# Finding the pressure at which MnFe6Co (Pmm2) reaches a chosen density

Using VASP 6.6.1 with PBEsol, several runs were made to find the pressure at which MnFe6Co (Pmm2) has a density of 9.70 g/cm³, allowing a difference of 0.02 g/cm³. Calculations can only be carried out at the following settings: 0, 4, 8, 12 and 16 GPa.

At 0 GPa, the first calculation gives 9.46 g/cm³. Because pressure raises the density, and the value at this point is too low, it makes sense to move to 4 GPa. This run gave 9.58 g/cm³. A straight line through the last two runs reaches the target at about 8.0 GPa. The nearest setting available is 8 GPa, which gives 9.69 g/cm³. Since this lies within the tolerance, no further runs are needed.